Using VASP 6.6.1 and PBEsol, we sought the biaxial strain in the (0001) plane at which the density of Ni3Pd3Si2Ge (P-6) comes to 9.139 g/cm³, with a tolerance of 0.005 g/cm³. The calculations are limited to 0, +0.8, +1.6 and +2.4 %.

Starting at +0.8 %, we obtain 9.099 g/cm³. So far the result is too low, and stretching a crystal usually lowers its density. The search therefore moves to 0 %, with 9.139 g/cm³. The result is within tolerance, which ends the search after two runs.